Films that contain titanium with a given density of states near the Fermi level

The search seeks, among 13 films that contain titanium, one with a density of states near the Fermi level of 1.16 states/eV per atom to within 0.03 states/eV per atom, calculating each candidate in turn with PBEsol in the unnamed plane-wave code.

For each candidate, the mean nearest-neighbour distance from earlier calculations is as follows.

```
candidate        crystal structure                    film  mean nearest-neighbour distance (Å)
TiSiGe(110)                   F222                   8.4 Å                               2.5240
TiVSi2Ge2(110)                F222                   8.2 Å                               2.4856
TiVGe2(100)                   Imm2                   9.5 Å                               2.5306
TiMoC2(11-20)                P-6m2                   7.1 Å                               2.0093
Ti3Au2Pt(110)                    –  7 Å, Pt at the surface                               2.6117
HfTi2N3(10-10)               P-3m1                   5.3 Å                               1.9453
TiMo(100)                     Cmmm                   7.8 Å                               2.5668
TiTa2Nb2N5(100)               C2/m                  13.9 Å                               2.0919
TiNbCN(010)                   C2/m                   7.7 Å                               2.0703
TiAlRu2(110)                P4/mmm                   6.4 Å                               2.5496
Ti2InC(11-20)             P6_3/mmc                   4.7 Å                               2.2477
ZrTi5N6(100)                  C2/m                  12.8 Å                               2.0755
TiTaNb2C4(110)                P4mm                   6.6 Å                               2.1245
```

In earlier results for films that contain titanium, those with a larger mean nearest-neighbour distance mostly showed a higher density of states near the Fermi level. Candidates are chosen with this in mind.

The first candidate, TiVSi2Ge2(110), gives a density of states near the Fermi level of 0.74 states/eV per atom.

To raise the result, Ti3Au2Pt(110), with a larger mean nearest-neighbour distance of 2.6117 Å, is calculated next: 1.17 states/eV per atom.

This crystal is therefore the one sought, and the search ends.